## Screening crystals of space group C2 by mean nearest-neighbour distance

Among 14 crystals of space group C2, I looked for one with a mean nearest-neighbour distance of 1.7182 Å, within 0.0400 Å, calculating the mean nearest-neighbour distance with r2SCAN in the unnamed plane-wave code for one candidate at a time. Each candidate's mean atomic mass, known in advance, is given below:

```json
[
  {"candidate": "Mg2Cd2HgTe3Se2", "mean atomic mass (u)": 101},
  {"candidate": "In9Pb", "mean atomic mass (u)": 124},
  {"candidate": "Zr2HfTiSi4O16", "mean atomic mass (u)": 32},
  {"candidate": "Mg3Si2GeP6", "mean atomic mass (u)": 32},
  {"candidate": "AlGaCu2Te2Se2", "mean atomic mass (u)": 80},
  {"candidate": "AuSnAs", "mean atomic mass (u)": 130},
  {"candidate": "ZnCd2Te3", "mean atomic mass (u)": 112},
  {"candidate": "Ga4Co6GeSn3", "mean atomic mass (u)": 76},
  {"candidate": "Nb2Ag2N3F3", "mean atomic mass (u)": 50},
  {"candidate": "Si4Se7S", "mean atomic mass (u)": 58},
  {"candidate": "Si2GeSnO8", "mean atomic mass (u)": 31},
  {"candidate": "YSc2AlSi4O14", "mean atomic mass (u)": 25},
  {"candidate": "TiC3O8", "mean atomic mass (u)": 18},
  {"candidate": "Ta3WSi8", "mean atomic mass (u)": 79}
]
```

Earlier results for crystals of space group C2 show that those with a higher mean atomic mass mostly have a larger mean nearest-neighbour distance. I used this to guide the choice of candidates.

I began with AuSnAs, whose mean nearest-neighbour distance came out as 2.5538 Å. To bring the value down, the next crystal needed a lower mean atomic mass. I took Si4Se7S, with 58 u, and the result was 2.2529 Å. This value is too high. A lower mean atomic mass was called for, so I chose TiC3O8, at 18 u, which gave 1.4080 Å. The result being too low, the next candidate was Nb2Ag2N3F3, which has a higher mean atomic mass (50 u). It gave 2.0496 Å. As the value was too high, I moved to YSc2AlSi4O14, whose mean atomic mass of 25 u is lower. It gave 1.7027 Å. This is the crystal sought. The search took five runs in total.